Which crystal, of 8 films with (110) faces, reaches a surface energy of 0.78 J/m², within 0.09 J/m²? Candidates are calculated singly with PBEsol in VASP. From earlier calculations, the mean nearest-neighbour distance is known for every candidate:

```
candidate       crystal structure    film  mean nearest-neighbour distance (Å)
ZnSnSb2(110)                I-42d   8.9 Å                               2.6694
RhPb(110)               CsCl type   4.7 Å                               2.8129
BeNi(110)               CsCl type  11.0 Å                               2.2162
FeCoNi2B2(110)               Fmm2   7.2 Å                               2.0183
LaO(110)                rock salt   5.4 Å                               2.4665
CdAgSb(110)          half-Heusler   6.9 Å                               2.7675
AlGaAu(110)                  P4mm   8.6 Å                               2.6020
Fe3NiB2(110)                 Fmm2   5.4 Å                               2.0412
```

Earlier results for films with (110) faces show that those with a larger mean nearest-neighbour distance mostly have a lower surface energy. This guides the choice of candidate. First: RhPb(110). Result: 0.60 J/m². The last result is too low. A smaller mean nearest-neighbour distance points to CdAgSb(110) (2.7675 Å), which gives 0.64 J/m². That is too low, so the next candidate has a smaller mean nearest-neighbour distance: ZnSnSb2(110), at 2.6694 Å. It gives 0.54 J/m². Contrary to the guide, ZnSnSb2(110) moves the result away from the target. Other factors besides the mean nearest-neighbour distance matter here. The search continues. Since the value is too low, AlGaAu(110) is tried next for its smaller mean nearest-neighbour distance of 2.6020 Å. It gives 0.81 J/m². A match. Search finished after four runs.